# Screening crystals that contain silver for a particular elastic constant C44

Among 13 crystals that contain silver, the search is for a crystal with an elastic constant C44 of 113.8 GPa, allowing 4.0 GPa. Each candidate's elastic constant C44 is computed in turn with PBEsol in VASP. For each candidate, the formation energy is already known from previous calculations:

```
candidate,formation energy (eV/atom)
InAgAu2 (I-4m2),-0.145
VAg3 (P4/mmm),0.215
K2AgBr3 (P-3m1),-1.335
AgW4 (I4/mmm),0.451
InAgPt2 (P4/mmm),-0.315
LiAgSnN2 (P-4m2),0.234
TaAg4 (I4/m),0.328
AlCu2Ag2 (I4mm),-0.062
CaAgTeF (P4/nmm),-1.888
Ga2CuAgO4 (P-6m2),-1.367
NiAg2Ru (Heusler),0.649
NiCu2Ag (P4/mmm),0.128
AgAuPd2 (Heusler),-0.036
```

For crystals that contain silver, earlier work suggests a general tendency: where the formation energy is higher, the elastic constant C44 is mostly higher as well. The search makes use of this. The first calculation, for CaAgTeF, yields 29.3 GPa. Too low, then. Moving to a higher formation energy leads to AgAuPd2 (-0.036 eV/atom), for which the calculation returns 99.3 GPa. The target should lie near a formation energy of 0.348 eV/atom, by a straight line through the last two results. TaAg4 has 0.328 eV/atom, the nearest value left. The calculation gives 56.8 GPa. The outcome for TaAg4 runs against the rule of thumb and takes the value away from the target. Other factors besides the formation energy must play a part, and the search continues. With the value below the target, NiAg2Ru is chosen for its higher formation energy of 0.649 eV/atom. Its result is 111.4 GPa. This crystal is therefore the one sought, and the search ends here.